Calculations with PET-OMAD-S in UPET 0.3.1 were performed for one candidate at a time, to identify which of 13 crystals of space group Im-3m has a transverse speed of sound of 1.279 km/s within 0.100 km/s. The following table lists the known mean atomic mass of each candidate.

```
candidate	mean atomic mass (u)
Ta7W	181.31
AlRu4Si3	64.44
K3W4O12	54.98
Al4CoOs3	92.19
LiSc3Pd4	70.94
Mg4AuRh3	75.37
Al4Co3Ru	48.22
Al4Ru3Os	75.17
Al4Ni3Pt	59.89
Sc3ZrRu4	78.80
TiRu4Si3	67.05
V3Rh12Sb	94.34
Cs4IBr3	112.28
```

The choice of candidates relied on earlier results for crystals of space group Im-3m, in which the transverse speed of sound is mostly lower where the mean atomic mass is higher.

The calculation for TiRu4Si3, taken first, yields 3.798 km/s. This is above the target, so a crystal with a higher mean atomic mass was chosen next: Ta7W, whose mean atomic mass is 181.31 u. It gives 1.194 km/s. This crystal meets the criterion, and the search stops here.